**Selection of a crystal with a given minimum direct gap from crystals that contain phosphorus**

A minimum direct gap of 1.76 eV, to within 0.06 eV, is sought among 13 crystals that contain phosphorus. One candidate at a time is calculated with PBE in SIESTA. All crystal structures had first been relaxed with PBEsol before the values were calculated.

Each candidate is listed with its mean atomic mass, which is known beforehand.

```
candidate	mean atomic mass (u)
K4ZnP2 (R-3m)	40.5
YZnPO (R-3m)	50.3
BaP2C (R-3m)	52.8
Al3P2N (Cmc2_1)	26.2
B4PN3 (Pmm2)	14.5
GaIn2P3 (I-4m2)	65.4
AlGa7Sb2P6 (Pm)	59.0
AlIn4As3P2 (C2)	77.3
In3P2N (Cmc2_1)	70.1
Ga3P2N (Cmc2_1)	47.5
Ca3BiPO8 (R3m)	37.6
LiAlPF (P6_3mc)	21.0
B3P2N (Cmc2_1)	18.1
```

For crystals that contain phosphorus, a smaller minimum direct gap has mostly been found together with a higher mean atomic mass in earlier results, and candidates are chosen on this basis.

The first crystal calculated is In3P2N, with a minimum direct gap of 0.42 eV. The value falls short of the target. Next, LiAlPF is chosen for its lower mean atomic mass (21.0 u), and 1.74 eV is obtained. For LiAlPF, 1.74 eV is found, which satisfies the target. In all, two runs were required.